Among 13 crystals of space group Pmm2, we look for one with a formation energy of -3.58 eV/atom, within 0.10 eV/atom. The formation energy is calculated with LDA in VASP for one candidate after another. Earlier calculations have already provided the mean nearest-neighbour distance for all candidates. They are collected in the following table.

| candidate | mean nearest-neighbour distance (Å) |
|---|---|
| Zr2HfTaNb4W4 | 2.806 |
| AgPtMo2 | 2.697 |
| La2ScMo | 2.927 |
| Hf3VO8 | 1.982 |
| Hf2TiTaO8 | 2.005 |
| TaGaCd2As4 | 2.468 |
| Hf3TiO8 | 1.987 |
| ZnHg3Pt3Sn | 2.726 |
| Al2Ga2PN3 | 1.971 |
| ZrHfSiGe | 2.694 |
| NbReWSnS8 | 2.426 |
| Fe3Co4Pd4Pt | 2.557 |
| ZrMoSi2 | 2.617 |

Among crystals of space group Pmm2, a larger mean nearest-neighbour distance has mostly gone together with a higher formation energy in earlier results, and this guides our choice. First we calculate ZrHfSiGe and find -0.61 eV/atom. Too high, then, and so the next candidate should have a smaller mean nearest-neighbour distance. We take Hf2TiTaO8 (2.005 Å) and find -3.55 eV/atom. This crystal meets the requirement, which completes the search.